## Which biaxial strain in the (100) plane gives SnSe (Pnma) the right band gap

So, for SnSe (Pnma): which biaxial strain in the (100) plane brings its band gap to 1.25 eV, to within 0.04 eV? We'll work it out with GLLB-SC, using GPAW 26.7.0. The geometries come from an earlier relaxation with rev-vdW-DF2. The runs are limited to -2.4, -1.2, 0, +1.2 and +2.4 %, with nothing in between.

First try: 0 %, which gives 1.13 eV. We're under the target. To see which way things go, we try -1.2 %, and that gives 0.98 eV. If you draw a straight line through the last two points, it reaches the target near +1.0 %. So we go to +1.2 %, the closest available, and get 1.26 eV. That lands inside the tolerance around the target of 1.25 eV, so we stop.